Here we look for a pressure that brings the band gap of TiO2 (I4_1/amd) to 2.035 eV. The tolerance is 0.006 eV. The runs use PBEsol in VASP. Pick from 0, 3, 6, 9 and 12 GPa. Those are the only settings we can run.

At 6 GPa, the first run gives 2.018 eV. We are below the target, but one run gives no direction. The second run, at 3 GPa, gives 2.049 eV. Here the search ends without a match. Between the neighbouring settings 3 GPa and 6 GPa, the results bracket 2.035 eV. Neither is close enough. The closer one is 3 GPa, at 2.049 eV. A straight-line estimate puts the target at roughly 4.4 GPa.